Which of 16 films that contain sulfur has an ionisation energy of 5.638 eV, within 0.070 eV? To find out, the ionisation energy was calculated for one candidate after another with PBE in Quantum ESPRESSO 7.5.

The band gap of each candidate is already known from earlier calculations and is listed in the table below.

| candidate | crystal structure | film | band gap (eV) |
|---|---|---|---|
| Hf2S3O(001) | P2_1 | 6.6 Å | 1.7 |
| AgGaS2(110) | I-42d | 8.2 Å | 1.6 |
| SiS2(110) | – | 10 Å, S at the surface | 2.4 |
| Cd5Se2S3(11-20) | R3m | 6.4 Å | 1.6 |
| SnPb2Se2S(11-20) | P3m1 | 8.6 Å | 1.0 |
| Zn2SeS(11-20) | P3m1 | 3.9 Å | 2.9 |
| AgPS3(110) | C2/m | 5.7 Å | 1.5 |
| MgZn4Se4S(11-20) | R3m | 8.1 Å | 2.1 |
| Zn3SO2(100) | Imm2 | 5.2 Å | 1.9 |
| ZnS(110) | zinc blende | 7.7 Å | 2.4 |
| Zn3HgS4(010) | Cm | 5.9 Å | 2.1 |
| CdS(11-20) | wurtzite | 4.2 Å | 2.3 |
| Ba2S3(110) | I4_1md | 6.5 Å | 1.7 |
| Pb3TeSeS(010) | Imm2 | 6.3 Å | 1.3 |
| Zn3Se2S(10-10) | P6_3mc | 10.3 Å | 1.7 |
| Si4SO7(010) | – | 9 Å, S at the surface | 1.1 |

Previous results indicate that, for films that contain sulfur, those with a larger band gap tend to have a higher ionisation energy as well. I used this to select the candidates.

I began with AgGaS2(110), which gives 5.961 eV. Since the result is too high, I moved to Pb3TeSeS(010), whose band gap is smaller at 1.3 eV, and this gives 4.492 eV. The last two results give a linear estimate of about 1.5 eV for the band gap. Among those left, AgPS3(110) comes nearest at 1.5 eV, and its result is 5.707 eV. As this falls within the tolerance, this crystal is the one sought, and no further crystals were examined.